The aim is to find the pressure at which AlGa6Sb7 (Imm2) has a lattice parameter b of 29.8910 Å to within 0.0400 Å. Each run is an r2SCAN calculation in VASP 6.6.1. Runs are restricted to 0, 1.5, 3 and 6 GPa, with no intermediate settings possible.

We start at 0 GPa and obtain 30.3996 Å. The search moves to 3 GPa, because the value is too high and pressure usually shortens the lattice parameters. The result there is 29.9021 Å. This is within the tolerance, so the search ends after two runs.